# Tuning the transverse strain of Co5NiRu (Cm) by adjusting the strain along [010] under uniaxial stress

Our target is a transverse strain of 0.7 % for Co5NiRu (Cm), within 0.1 %, and the setting to vary is the strain along [010] under uniaxial stress. Each run is a PET-OMat-S calculation in UPET. Only certain settings are open to the calculations here, namely -2.4, -1.2, +1.2 and +2.4 %.

A first calculation at +1.2 % comes out at -0.3 %. So far the value is too low. Since a crystal that is stretched in one direction usually shrinks across it, the next setting to try is -1.2 %, which gives 0.3 %. If the last two results are joined by a straight line, the target lies at about -2.8 %. The nearest setting available, -2.4 %, gives 0.6 %. This falls within the tolerance of the target, and the search ends after three runs.